**Mean nearest-neighbour distance of Ti8C5 (R-3m) as a function of biaxial strain in the (0001) plane**

Target: a mean nearest-neighbour distance of 2.100 Å (within 0.001 Å) for Ti8C5 (R-3m). The biaxial strain in the (0001) plane is varied and each setting is calculated with PET-OMAD-S in UPET. Calculations are available only at 0, +0.5, +1 and +1.5 %.

The search begins at 0 % with a result of 2.096 Å.
The last result is too low. As stretching a crystal usually moves its atoms apart, the next candidate is +1 %, whose run gives 2.103 Å.
A linear estimate through the last two points gives about +0.57 %, so the next run is at +0.5 %. It yields 2.100 Å.
This satisfies the tolerance. No more settings are tried.